At which biaxial strain in the (10-10) plane does the minimum direct gap of ZnAlAsS (R3m) reach 1.723 eV, within 0.020 eV? We answer this with HSEsol calculations in VASP 6.6.1. The crystal structures had been relaxed with r2SCAN before these calculations. Only the settings 0, +1, +2 and +3 % are available, so the search is limited to these values.

The first run, at +1 %, gives 2.001 eV. Since the value is too high and one run cannot tell the direction, we also run at +3 %. The result is 1.716 eV. This is close enough to 1.723 eV: 1.716 eV at +3 %, found in two runs.